## Which of the crystals of space group R3m that contain arsenic has the wanted elastic constant C33: work so far

We are looking for a crystal among 13 crystals of space group R3m that contain arsenic whose elastic constant C33 is 98.9 GPa, to within 5.0 GPa. Each candidate is calculated with PET-OMat-S+D3(BJ) in UPET 0.3.1, one after the other. Earlier calculations already give the mean nearest-neighbour distance for every candidate. These values are collected here.

```
candidate     mean nearest-neighbour distance (Å)
Cd2AsBr                                      2.65
GePbAs2                                      2.53
Al4GaAs4P                                    2.42
In2AsP                                       2.58
SnPbAs2                                      2.67
Ga2In3Sb2As3                                 2.58
BiAsTe2Se                                    2.92
Al2SbAs                                      2.51
Al5As2P3                                     2.38
Ga4InSbAs4                                   2.50
SiPbAs2                                      2.46
Al4As3P                                      2.42
Al6GaSbAs6                                   2.47
```

We let earlier results guide the search. For crystals of space group R3m that contain arsenic, those with a larger mean nearest-neighbour distance have mostly shown a lower elastic constant C33.

1. A first run for Al6GaSbAs6 yields 136.5 GPa.
2. That is too high, so the next candidate should have a larger mean nearest-neighbour distance. We chose Ga2In3Sb2As3, whose mean nearest-neighbour distance is 2.58 Å, and it gives 99.8 GPa.

With this value inside the tolerance, the search is complete and this crystal is the answer.